**Share of Ni replaced by Zn and the lattice parameter a of LaNi5 (P6/mmm)**

At which share of Ni replaced by Zn does the lattice parameter a of LaNi5 (P6/mmm) reach 4.975 Å, within 0.003 Å? We answer this with PBEsol calculations in VASP 6.6.1. The calculations can be run at 0, 3.33, 6.67 and 10 % and at no other settings.

A first run at 6.67 % yields 4.946 Å.
That is too low, and one run does not show which way to go, so a second run is made at 3.33 %. It gives 4.929 Å.
The last two runs, joined by a straight line, point to about 12.4 %. The closest setting we can use is 10 %, giving 4.973 Å.
The result lies within the tolerance, and the search ends after three runs.